**Si5Ge7 (Cm): adjusting share of Si replaced by In to reach a given lattice parameter a**

At what share of Si replaced by In does Si5Ge7 (Cm) have a lattice parameter a of 14.6478 Å, to within 0.0100 Å? I find out with calculations in GPAW, using r2SCAN. Only the settings 0, 6.67, 10 and 20 % are open to calculation.

At 10 % the result is 14.8080 Å. That is too high, and one run does not show which way to go, so I make a second run at 20 %. It gives 14.9352 Å. The last step went the wrong way, so I turn to 0 %, on the other side. It gives 14.6471 Å. The result falls inside the tolerance, and I stop the search at this point.